# SiGe2Pb (P-4m2): setting the volume per atom by means of share of Ge replaced by C

The question addressed here is which share of Ge replaced by C gives SiGe2Pb (P-4m2) a volume per atom of 22.332 Å³, with a tolerance of 0.600 Å³. The answer is obtained from PBEsol calculations in Quantum ESPRESSO. Calculations are available only at the following settings: 0, 25, 50, 75 and 100 %.

The first run, at 75 %, gives 16.512 Å³. As the value is too low and its dependence on the setting is not yet known, the next run is made at 50 %, with the result 18.852 Å³. Moving in the same direction as before, the next run is made at 25 %. It gives 22.355 Å³. As this lies within the tolerance, the search terminates here. By interpolation between the runs, exactly 22.332 Å³ corresponds to a setting of approximately 25.2 %.